The question considered is which pressure brings the volume per atom of CaSe (rock salt) to 24.52 Å³, with a tolerance of 0.08 Å³. It is answered by PBEsol calculations in VASP 6.6.1. Calculations are available only at the following settings: 0, 1, 2 and 4 GPa.

The search begins at 0 GPa, where the result is 25.36 Å³. As pressure lowers the volume per atom, and the value obtained so far was too high, the search continued with 1 GPa. The result was 24.89 Å³.

A straight line through the last two runs reaches the target at about 1.8 GPa. The nearest available setting is 2 GPa, which gives 24.47 Å³. This is within the tolerance, and the search ends here.